Finding the biaxial strain in the (0001) plane that gives TiSnPb2O6 (R3m) a chosen in-plane stress

Using PET-OMAD-S in UPET, we search for the biaxial strain in the (0001) plane at which the in-plane stress of TiSnPb2O6 (R3m) comes to 5.786 GPa, allowing a deviation of 0.600 GPa. The calculations cover only the settings -2, -1, +1 and +2 %.

At +1 %, the starting point, the calculation yields 2.840 GPa.

The value so far is too low. Since more stretching needs more tensile stress, the next run moves to +2 %, which gives 5.474 GPa.

The value falls within the tolerance, which concludes the search.